Using uniaxial strain along x to steer WS2 (P6_3/mmc) toward a chosen volume per atom

The aim is to find the uniaxial strain along x at which WS2 (P6_3/mmc) has a volume per atom of 16.25 Å³, to within 0.02 Å³. The runs use PBEsol in the unnamed code. We can only run the calculations at -3, -2.4, -1.8, -1.2, -0.6 and 0 %.

We start at -3 % and get 15.99 Å³. The current value is too low. From physics, stretching a crystal usually gives it more volume. That points us to -2.4 %, and the run gives 16.09 Å³.

From the last two runs, a linear estimate points to -1.44 %. Rounding to the nearest available setting, we run at -1.2 % and obtain 16.29 Å³. The target lies between the results at -2.4 % and -1.2 %, so we run at -1.8 %, which lies between them. It gives 16.19 Å³. The target of 16.25 Å³ lies between the results for -1.8 % and -1.2 %, which are neighbouring settings, but neither result is within the tolerance. The closest is -1.2 %, with 16.29 Å³. A straight line between the two results reaches the target at about -1.44 %.